**Finding the biaxial strain in the (001) plane that gives HfO2 (P2_1/c) a chosen minimum direct gap**

At what biaxial strain in the (001) plane does the minimum direct gap of HfO2 (P2_1/c) come to 4.11 eV, within 0.01 eV? I answered this with PBEsol calculations in VASP 6.6.1. Prior to the calculations reported here, each structure was relaxed with PBE. Only a fixed set of settings was available for the calculations, namely -2, -1, 0, +1 and +2 %, so the answer has to be one of these.

At 0 %, the first calculation gives 3.98 eV. This is too low. One result is not enough to tell which way to move, so a second run was done at +1 %, and it gives 3.93 eV. A linear estimate from the last two runs puts the target at roughly −2.6 %, so the next run was at −2 %, the closest setting available. It gives 4.11 eV. This is within the tolerance, so the search ended here.

A summary of each run, in the sequence in which they were made, is given in the table below.

| strain (%) | minimum direct gap (eV) |
|---|---|
| 0 | 3.98 |
| 1 | 3.93 |
| −2 | 4.11 |